Calculations with MACE-MPA-0 (MACE) are used to find the share of Sb replaced by As that brings the density of Al3InSb4 (P-43m) to 4.52 g/cm³, within 0.02 g/cm³. Calculations are available only at the following settings: 0, 25, 50, 75 and 100 %.

The first run, at 75 %, gives 4.29 g/cm³. This is below the target. A second run at 100 % establishes the direction and gives 4.15 g/cm³. The linear estimate is 34 %. The nearest setting, 25 %, is calculated next and gives 4.47 g/cm³. The change was in the right direction but insufficient. Continuing to 0 % gives 4.52 g/cm³. This meets the target of 4.52 g/cm³ within tolerance, and the search stops.

The complete run sequence, in order of execution, is given below.

```
share replaced (%),density (g/cm³)
75,4.29
100,4.15
25,4.47
0,4.52
```